# Finding the biaxial strain in the (0001) plane that gives In2SeS (P-6m2) a chosen band gap

The question here is at which biaxial strain in the (0001) plane the band gap of In2SeS (P-6m2) reaches 0.8 eV, to within 0.1 eV. We answer it with PBE+D3(BJ) calculations in GPAW 26.7.0. The calculations can only be run at the following settings: -1.5, -0.75, 0, +0.75 and +1.5 %.

We begin at +1.5 % and obtain 0.2 eV.

With the starting setting at one extreme and its result too low, the remaining options all lay in one direction. Following that direction, 0 % was run next and gave 0.5 eV.

A linear estimate from the last two runs puts the target at roughly −1.50 %. The nearest setting available is −1.5 %, and the run there yields 0.8 eV.

The value is within the tolerance, which completes the search after three runs.

All runs mentioned so far appear below, listed in the order they were made.

```
strain (%)  band gap (eV)
1.5                   0.2
0                     0.5
−1.5                  0.8
```